Tuning the density of AlGaIn2As4 (Pmm2) by varying the biaxial strain in the (100) plane

The task is to find the biaxial strain in the (100) plane at which AlGaIn2As4 (Pmm2) has a density of 5.21 g/cm³, within 0.01 g/cm³. The calculations are carried out with PBE+D4 in VASP. Calculations can only be run at the following settings: -2.4, -1.6, -0.8 and 0 %.

A first run at 0 % yields 5.10 g/cm³. At this stage the value is too low. We know that stretching a crystal usually lowers its density, so we move to −0.8 % and obtain 5.16 g/cm³. From a straight line through the two most recent points, the target lies near −1.47 %. At −1.6 %, the nearest available setting, the result is 5.21 g/cm³. This result is close enough to the target, so no further runs are needed.